The 9 crystals that contain selenium considered here are calculated one at a time with PBE+D3(BJ) in Quantum ESPRESSO 7.5, until one gives an elastic constant C11 of 140.25 GPa within 2.00 GPa.

The volume per atom of each candidate is known from earlier calculations and is listed below.

| candidate | structure | volume per atom (Å³) |
|---|---|---|
| GaInSe2 | R3m | 26.583 |
| InSe | P-6m2 | 29.180 |
| Sb2TeSeS | R3m | 26.814 |
| Cs2HgSe | Heusler | 39.100 |
| BiSbTe2Se | R3m | 30.547 |
| P2Se3 | R-3m | 20.118 |
| In2SeS | R3m | 27.579 |
| Al2SeS | R3m | 22.898 |
| Al4SeS3 | P3m1 | 22.175 |

For crystals that contain selenium, earlier calculations indicate that the elastic constant C11 is mostly lower where the volume per atom is larger. The selection of candidates follows this trend. For Al2SeS, the first candidate, the elastic constant C11 comes out at 102.82 GPa. The value lies below the target, so P2Se3, whose volume per atom of 20.118 Å³ is smaller, is calculated next, giving 140.86 GPa. With the target of 140.25 GPa met within the tolerance, the search ends here, after two runs, with this crystal.